The question was at which strain along [110] under uniaxial stress the volume per atom of CsKSiF6 (F-43m) would come to 17.310 Å³, with a tolerance of 0.006 Å³. Calculations with PBEsol in VASP 6.6.1 were used to answer it. Runs could be carried out only at -0.75, 0, +0.75 and +1.5 %.

We started at +0.75 %, which gave 17.387 Å³. The value at that point was too high. Since stretching a crystal usually gives it more volume, the next run used -0.75 %, which gave 17.311 Å³. That result was close enough to 17.310 Å³, so the search stopped after two runs.